At which biaxial strain in the (0001) plane does the density of TaNbS4 (P-3m1) come to 5.59 g/cm³, within 0.02 g/cm³? We answer this with rVV10 calculations in the unnamed plane-wave code. Runs are available at -2, -1, 0, +1 and +2 % and at no other setting.

The first run, at 0 %, gives 5.62 g/cm³.
With the value too high, the study turns to the side that the physics favours, because stretching a crystal usually lowers its density. It runs +2 % and obtains 5.46 g/cm³.
Since the results at 0 % and +2 % bracket the target, the next run uses +1 %, which lies between them, and yields 5.54 g/cm³.
The search ends without a suitable setting. The target of 5.59 g/cm³ lies between the results for 0 % and +1 %, which are neighbours, but neither falls within the tolerance. The closest is 0 %, with 5.62 g/cm³, and a straight line between the two results reaches the target at about +0.4 %.

The following table records all runs of this study in the sequence in which we perform them.

| strain (%) | density (g/cm³) |
|---|---|
| 0 | 5.62 |
| 2 | 5.46 |
| 1 | 5.54 |